We look for the pressure that gives Al7Pt4Ir (P2/m) a lattice parameter a of 5.04 Å, to within 0.01 Å, using PET-OMAD-S in UPET. We can run the calculations only at 0, 4, 8 and 16 GPa.

We begin with 0 GPa, which yields 5.11 Å.

We know that pressure usually shortens the lattice parameters. With the value too high, the next setting is 4 GPa, and it returns 5.08 Å.

A straight line through the last two runs reaches the target at about 9.3 GPa. The nearest available setting is 8 GPa, and it gives 5.05 Å.

The result falls within the tolerance, and the search ends.

The following table collects the runs above in chronological order.

```
pressure (GPa)  a (Å)
0                5.11
4                5.08
8                5.05
```